The aim was a density of 7.59 g/cm³ for LiHf2InO6 (Pmm2), within 0.05 g/cm³, by adjusting the pressure. All runs were PET-OMat-S calculations in UPET. The calculations can only be run at 0, 3, 6 and 12 GPa.

A first calculation at 0 GPa came out at 6.56 g/cm³. Because pressure raises the density, a value that is too low tells you which side of the range to search. I therefore went to 3 GPa and got 6.80 g/cm³.

Fitting a straight line to the last two runs points to about 12.9 GPa. The run at 12 GPa, as close to that as the settings allow, gave 7.59 g/cm³. That falls within the tolerance, so no further runs were needed.